## The mean nearest-neighbour distance of crystals that contain strontium and how to select by it

We want to find, among 16 crystals that contain strontium, a crystal with a mean nearest-neighbour distance of 2.8522 Å, allowing 0.0500 Å either way. The mean nearest-neighbour distance is calculated one candidate after another with optB88-vdW in CP2K 2026.2. The table below gives the mean atomic mass of each candidate, which is known in advance.

```json
[
  {"candidate": "SrCd2Ge2", "structure": "I4/mmm", "mean atomic mass (u)": 91.54},
  {"candidate": "SrRuN2", "structure": "P4/nmm", "mean atomic mass (u)": 54.18},
  {"candidate": "SrCaSi", "structure": "Pnma", "mean atomic mass (u)": 51.93},
  {"candidate": "SrRu2O6", "structure": "P-31m", "mean atomic mass (u)": 42.86},
  {"candidate": "SrTiO3", "structure": "cubic perovskite", "mean atomic mass (u)": 36.70},
  {"candidate": "SrP6", "structure": "Pm-3m", "mean atomic mass (u)": 39.07},
  {"candidate": "SrPd2As2", "structure": "I4/mmm", "mean atomic mass (u)": 90.06},
  {"candidate": "SrPbPI", "structure": "R3m", "mean atomic mass (u)": 113.17},
  {"candidate": "BaSrZrHfO6", "structure": "Pmmm", "mean atomic mass (u)": 59.07},
  {"candidate": "Sr2N", "structure": "R-3m", "mean atomic mass (u)": 63.08},
  {"candidate": "SrZn2Sb2", "structure": "P-3m1", "mean atomic mass (u)": 92.38},
  {"candidate": "SrSe", "structure": "rock salt", "mean atomic mass (u)": 83.30},
  {"candidate": "Sr4Te3S", "structure": "Pm-3m", "mean atomic mass (u)": 95.67},
  {"candidate": "SrTiO3", "structure": "I4/mcm", "mean atomic mass (u)": 36.70},
  {"candidate": "Rb3Sr", "structure": "Cu3Au type", "mean atomic mass (u)": 86.01},
  {"candidate": "SrPbSbI", "structure": "R3m", "mean atomic mass (u)": 135.87}
]
```

To guide the choice, we use what earlier results for crystals that contain strontium show, namely that a higher mean atomic mass usually comes with a larger mean nearest-neighbour distance. For SrPd2As2, our first candidate, the result is 2.7531 Å. This is too low, so we turn to a crystal with a higher mean atomic mass: Sr4Te3S, whose mean atomic mass is 95.67 u. It gives 3.2712 Å. Since the result is too high, we choose SrCd2Ge2, whose mean atomic mass of 91.54 u is lower. The calculation gives 2.8821 Å. This crystal is therefore the one we were looking for.